# Selecting from crystals that contain silicon by minimum direct gap

Which of 11 crystals that contain silicon has a minimum direct gap of 4.73 eV within 0.20 eV? The minimum direct gap is calculated with LDA in Quantum ESPRESSO, one candidate at a time.

The formation energy of each candidate, known from earlier calculations, is listed below.

\begin{tabular}{lr}
\hline
candidate & formation energy (eV/atom) \\
\hline
ZrSiC2 (R3m) & 0.0371 \\
ZrSiO4 (P-4m2) & -2.9923 \\
In2Cd3SiO8 (Cm) & -1.6613 \\
MgSiO3 (Pbcn) & -3.1859 \\
TiSi3O8 (R3m) & -3.1270 \\
SiO2 (P3\_121) & -3.1554 \\
ZrSiO4 (Pmmn) & -3.0199 \\
Si2Ge3Sn (Imm2) & 0.0410 \\
Ca4SiIBr3 (P-43m) & -1.3602 \\
MgSiP2 (Pna2\_1) & -0.4273 \\
Si3N4 (P31c) & -1.4842 \\
\hline
\end{tabular}

Earlier results for crystals that contain silicon show that those with a higher formation energy mostly have a smaller minimum direct gap, which guides the choice.

The search begins with ZrSiC2, with a minimum direct gap of 0.95 eV.

Since the result is too low, we turn to a lower formation energy and take ZrSiO4 (P-4m2) (-2.9923 eV/atom). It gives 2.36 eV.

Being too low, the result calls for a lower formation energy. MgSiO3, with -3.1859 eV/atom, gives 4.79 eV.

This is the crystal sought, and the search ends.